Question: at which biaxial strain in the (001) plane does the strain normal to the plane of ZrSiO4 (I4_1/amd) reach 0.48 %, within 0.09 %? Answered with rigid-ion Morse calculations in LAMMPS. Only the settings -1.5, -0.75, +0.75 and +1.5 % are open for runs.

Run 1 at +0.75 % yields -0.44 %. The last result is too low, and a crystal that is stretched in a plane usually gets thinner across it. The next run therefore uses -0.75 % and gives 0.46 %. That is near enough to 0.48 %, so the search ends after two runs.